The task is to find the shear strain between [1-100] and [11-20] at which GaIn2P3 (P3m1) has a band gap of 0.45 eV, within 0.01 eV. Calculations with PBEsol in Quantum ESPRESSO provide the answer. You can run the calculation only at 0, +1.2, +2.4 and +3.6 %.

Run one uses +1.2 % and returns 0.49 eV.
That is too high, and one run does not show which way to go, so the second run uses +2.4 %. It gives 0.45 eV.
With this result the search is complete.